**Picking one of the crystals of space group P-42m by its band gap**

Out of 10 crystals of space group P-42m, which has a band gap of 3.698 eV, within 0.200 eV? I computed candidates one after another with r2SCAN in VASP. The crystal structures used here were relaxed with PBE first. The table gives the mean atomic mass, known beforehand for all candidates.

\begin{tabular}{lr}
\hline
candidate & mean atomic mass (u) \\
\hline
Zr2HfTiO8 & 44.7 \\
Cd3Hg3P4 & 106.3 \\
NaLi2TiCuSe4 & 51.6 \\
B4BiSbAs2 & 65.5 \\
Ga4Sb2AsP & 78.5 \\
Zr2HfTiSe8 & 86.7 \\
Zr2HfTiS8 & 55.4 \\
Y4P2Se2S & 67.5 \\
Zn3Sn3As4 & 85.2 \\
ZrHf2TiO8 & 52.0 \\
\hline
\end{tabular}

For crystals of space group P-42m, previous calculations show mean atomic mass and band gap mostly moving in opposite directions: a higher mean atomic mass, a smaller band gap. The choice follows from that.

Starting with Zn3Sn3As4: 0.000 eV.

Too low. A lower mean atomic mass should help, so the next candidate is Zr2HfTiO8, with a mean atomic mass of 44.7 u. It gives 3.809 eV.

That is the one, so no further candidates need to be checked.